### Finding the thickness of a hydrogen-capped film with (110) faces at which SiC (zinc blende) reaches a given ionisation energy

I looked for the thickness of a hydrogen-capped film with (110) faces at which the ionisation energy of SiC (zinc blende) comes to 5.359 eV, within 0.003 eV, using vdW-DF in SIESTA 5.4.2. Structure relaxation was done earlier, with PBE. The setup allows runs at 4.6, 9.3, 13.9 and 18.6 Å and at no other settings.

Starting at 9.3 Å gives 5.394 eV. That is too high, and one run does not show which way to go, so the second run is at 13.9 Å. It gives 5.367 eV. The last step went the right way but not far enough, so the next run is at 18.6 Å, further on. It gives 5.359 eV. That is close enough to 5.359 eV, so no further runs are needed.